Among 8 crystals that contain germanium, we seek one with a minimum direct gap of 0.440 eV to within 0.090 eV, calculating the minimum direct gap with LDA in GPAW 26.7.0 for one candidate at a time. The calculations employ structures relaxed in advance with r2SCAN.

For each candidate, the mean atomic mass is available in advance and is shown below.

| candidate | mean atomic mass (u) |
|---|---|
| SiGe2 (Imma) | 57.8 |
| BeAg2GeS4 (I-4) | 53.2 |
| Li2MoGeO6 (R-3) | 27.8 |
| Si4Ge5Sn (I-4) | 59.4 |
| SrGeH2O4 (I-42d) | 28.3 |
| HfGeO4 (Cmmm) | 52.5 |
| SiGe5 (Imm2) | 65.2 |
| BaGe2O5 (P-1) | 45.3 |

For crystals that contain germanium, earlier data suggest that the minimum direct gap is mostly smaller where the mean atomic mass is higher, which is used to direct the search.

The initial calculation, for BaGe2O5, returns a minimum direct gap of 2.219 eV. The result is above the target, so SiGe5, with a higher mean atomic mass of 65.2 u, is calculated next and gives 0.312 eV. With the value too low, a lower mean atomic mass is sought, and SiGe2 (57.8 u) is selected. It returns 0.342 eV. Since the result lies below the target, the next candidate should have a lower mean atomic mass. The choice is BeAg2GeS4 (53.2 u), giving 1.288 eV. On the basis of the results obtained and the rule guiding the search, the sought crystal is expected to have a mean atomic mass between 53.2 u and 57.8 u. None of the remaining untested candidates falls within this interval, and the search therefore ends without a match after four runs. The closest result was obtained for SiGe2, at 0.342 eV.